This section seeks the biaxial strain in the (001) plane that brings the volume per atom of TiCu4S4 (I-42m) to 15.68 Å³, within 0.03 Å³. The calculations are done with PET-OMAD-S+D3(BJ) in UPET 0.3.1. Within this work, runs are possible at -4.5, -3, -1.5 and 0 % and at no other settings.

First, 0 % is tried, giving 16.03 Å³.

It is known that stretching a crystal usually gives it more volume. With the present value too high, the next run therefore uses -1.5 %, which yields 15.85 Å³.

According to a linear estimate from the last two runs, the target lies near -2.9 %. The closest available setting, -3 %, gives 15.66 Å³.

Here the tolerance is met, and the search stops after three runs in total.